The question considered is which thickness of a film with (100) faces brings the surface energy of SiO2 (P4_2/mnm) to 3.040 J/m², with a tolerance of 0.002 J/m². It is answered by BKS calculations in LAMMPS. Calculations are available only at the following settings: 4.2, 6.4, 8.5 and 10.6 Å.

Starting at 4.2 Å, the value obtained is 2.903 J/m². A value that is too low at the outermost setting leaves only one direction open. This was the outcome of the first run, and the search continued with 8.5 Å, which gave 3.041 J/m². With this result the target of 3.040 J/m² is met within the tolerance, and the search ends.